Screening of crystals that contain scandium by maximum zone-centre phonon frequency without LO shift

Calculations with MACE-MPA-0 in MACE were performed for one candidate at a time, in order to identify among 13 crystals that contain scandium one whose maximum zone-centre phonon frequency without LO shift is 787 cm⁻¹, within 20 cm⁻¹.

For each candidate, the bulk modulus is known from previous calculations and is shown in the table below.

| candidate | bulk modulus (GPa) |
|---|---|
| LaY2ScO6 (R3) | 128.6 |
| LaSc2BO6 (R32) | 115.5 |
| ScCuSO (Pmm2) | 93.0 |
| Sc2SiO5 (Cmc2_1) | 165.6 |
| Sc2AlGaP4 (P3m1) | 66.6 |
| ScInCu2O4 (P2/m) | 119.6 |
| ScHfTaO6 (P4_2nm) | 201.2 |
| Sc4ZnCdO8 (F-43m) | 143.9 |
| YSc4InN6 (Pm) | 176.8 |
| LiScO2 (P-6m2) | 109.6 |
| ScHf2Nb (Pmm2) | 112.0 |
| KScPBr (R3m) | 36.8 |
| Ba3Sc2O6 (I4/mmm) | 94.2 |

In the search, use was made of the tendency, seen in earlier results for crystals that contain scandium, of a higher bulk modulus to go mostly with a higher maximum zone-centre phonon frequency without LO shift.

For LaY2ScO6, the first candidate, the calculation gave 587 cm⁻¹. As the value fell short of the target, Sc2SiO5, whose bulk modulus is higher at 165.6 GPa, was calculated next and gave 793 cm⁻¹. This crystal was therefore identified as the one sought, after two runs.